I searched 15 crystals that contain indium for a formation energy of −0.33 eV/atom, allowing 0.08 eV/atom. The calculations were made with PBEsol in Quantum ESPRESSO 7.5, one candidate after another. For each candidate, the mean nearest-neighbour distance has been calculated previously and is given in the following table.

```
candidate    structure  mean nearest-neighbour distance (Å)
Al2InNi3         P-3m1                               2.4649
Ga2In2As3N          Pm                               2.2839
MgIn2O4         spinel                               2.0731
AlGa2InP4        P-42m                               2.3893
InBiO3            C2/m                               2.1701
In5Sb2As3           Cm                               2.6724
GaInBiSb           R3m                               2.7546
AlInCu2O4        P-3m1                               1.8906
ScGa2InO6           R3                               1.9671
Sc4AlInN6           Cm                               2.1494
AlIn4Sb2As3         Cm                               2.6090
In4BiSbP2           Cm                               2.6315
Al4InSb5           R3m                               2.6737
AlInHgSe4          I-4                               2.4705
La2GaInNi8       P-6m2                               2.4994
```

Earlier results for crystals that contain indium show that those with a larger mean nearest-neighbour distance mostly have a higher formation energy. I used this to guide the choice of candidates.

The first calculation, for AlIn4Sb2As3, gave −0.16 eV/atom. The result being too high, the next candidate was La2GaInNi8, which has a smaller mean nearest-neighbour distance (2.4994 Å). It gave −0.31 eV/atom. The search can stop here, as this crystal matches the target value, −0.33 eV/atom.